At what biaxial strain in the (001) plane does CsCaF3 (cubic perovskite) reach a band gap of 7.025 eV, within 0.020 eV? To find out, I run calculations with PBEsol in Quantum ESPRESSO. The setup allows runs at -2, -1, 0, +1 and +2 %, with no settings in between or beyond these.

The run at −2 % comes out at 7.306 eV.

The value from the first run, taken at an end of the range, was too high. The settings left to try all lie on the same side of it. Of these, −1 % is next, with a result of 7.235 eV.

From the last two runs, a linear estimate gives +2.0 %. The closest setting available is +2 %, and it gives 6.930 eV.

Linearly, the last two runs point to about +1.1 %. The run at +1 %, as close as the settings allow, gives 7.037 eV.

The result is within the tolerance, so no further runs are needed. The search took four runs in total.